Which strain along [0001] under uniaxial stress brings MnCO3 (R-3c) to the target effective electron mass?

We want the strain along [0001] under uniaxial stress that brings the effective electron mass of MnCO3 (R-3c) to 1.49 mₑ, allowing 0.01 mₑ either way. Calculations with PBEsol in VASP 6.6.1 settle this. The settings we can compute are limited to -2, -1, 0, +1 and +2 %.

At 0 %, the first run gives 1.42 mₑ. We are below the target but do not yet know which way to go, so we also run at -1 %. That gives 1.39 mₑ. The linear estimate from the last two runs is about +2.3 %. The nearest setting we can use is +2 %, and it gives 1.49 mₑ. With that, the result is within the tolerance and the search is done.